The question here is at which biaxial strain in the (0001) plane the minimum direct gap of GaBSbAs (R3m) reaches 1.08 eV, within 0.02 eV. Calculations with r2SCAN in VASP are used to answer it. Within this work, runs are possible at 0, +0.8, +1.6 and +2.4 % and at no other settings.

First, +2.4 % is tried, giving 0.76 eV. Because the opening run already used the outermost setting and came out too low, the search could move in one direction only. The next run used +0.8 %, with the result 0.97 eV. From a straight line through the last two points, about −0.04 % should reach the target. Running at the nearest setting, 0 %, gives 1.08 eV. With this value inside the tolerance, the search is complete after three runs.